## Target band gap in crystals that contain magnesium

This search looks for a band gap of 1.510 eV, within 0.100 eV, among 14 crystals that contain magnesium. Each candidate is calculated in turn, using BLYP in SIESTA 5.4.2.

For each candidate, the volume per atom is known from earlier calculations. The table shows these values.

```
candidate      structure  volume per atom (Å³)
Mg2FeH6            Fm-3m                  7.51
Mg3ZnSi4N8            P1                 11.13
MgF2            fluorite                 10.70
MgZn2O3           P6_3mc                 12.70
MgZn3Si4N8            P1                 10.98
CaMgCdS3           P-62m                 24.48
MgZrInIr           F-43m                 19.07
MgTi3         Cu3Au type                 18.39
Ba3MgNb2O9         P-3m1                 14.59
MgZnIn4O8          F-43m                 13.94
Ca3MgO             Pm-3m                 25.05
Ca2Mg2CdCuS6        P31m                 23.42
Mg3ZnN             Pm-3m                 16.14
MgTi2O5             Cmcm                 12.06
```

In earlier results for crystals that contain magnesium, the volume per atom and the band gap mostly move in opposite directions. A larger volume per atom points to a smaller band gap. This guides the search. We start with MgZnIn4O8. It gives 1.249 eV. This is too low. So a crystal with a smaller volume per atom is next: MgZn2O3, with 12.70 Å³. It gives 1.538 eV. This is the one that was looked for. The search stops after two runs.